Target: an in-plane stress of −0.951 GPa for TiO2 (I4_1/amd), within 0.200 GPa. Variable: biaxial strain in the (110) plane. Method: PET-OMAD-S in UPET 0.3.1. The calculations can be done at -1, -0.5, +0.5 and +1 % and at no other setting.

The search begins at +0.5 %, with a result of 1.018 GPa. Because more stretching needs more tensile stress and the current value is too high, the next setting to try is −1 %. This yields −2.173 GPa.

From the last two runs, a straight line puts the target at about −0.43 %. At −0.5 % the value is −1.084 GPa. The tolerance is met. The search stops here.

All runs are collected below. They appear in the order in which they were made.

| strain (%) | in-plane stress (GPa) |
|---|---|
| 0.5 | 1.018 |
| −1 | −2.173 |
| −0.5 | −1.084 |